**Dependence of the band gap of MoS2 (single layer) on biaxial strain in its plane**

We sought the biaxial strain in its plane at which the band gap of MoS2 (single layer) reaches 0.9 eV within 0.1 eV, using PBE calculations in VASP 6.6.1. Calculations are available only at the following settings: 0, +1.2, +2.4 and +3.6 %.

The first setting, +1.2 %, gives a value of 1.4 eV.

The result is too high. Because one run does not reveal the trend, a further calculation at +3.6 % was carried out, giving 0.9 eV.

This agrees with the target of 0.9 eV within the tolerance, and the search ends after two runs.